Among 13 crystals of space group C2/m, I search for a density of 6.62 g/cm³ within 0.30 g/cm³, using MACE-MPA-0 in MACE 0.3.16 for one candidate after another.

The mean atomic mass of each candidate is already known and is listed below.

| candidate | mean atomic mass (u) |
|---|---|
| NiCu3 | 62.3 |
| Al4Ga | 35.5 |
| Co2NiSi6 | 38.3 |
| CuSnO3 | 46.1 |
| Ni3Pd2 | 77.8 |
| TiSiSn2O8 | 36.8 |
| Zr4VCr2N7 | 44.1 |
| Si4Ge | 37.0 |
| MgFeS2O8 | 22.7 |
| Co3RuSi8 | 41.9 |
| Li3V2SbO6 | 28.4 |
| NaScMn4As4 | 58.7 |
| Hf5SnN6 | 91.3 |

In earlier results for crystals of space group C2/m, the density mostly rises with the mean atomic mass, so a higher mean atomic mass points to a higher density. I picked candidates on that basis.

1. Starting with Co2NiSi6, I obtain a density of 4.87 g/cm³.
2. The last result falls short, so I turn to Zr4VCr2N7, whose mean atomic mass of 44.1 u is higher. This gives 6.74 g/cm³.

This crystal meets the target of 6.62 g/cm³, which ends the search.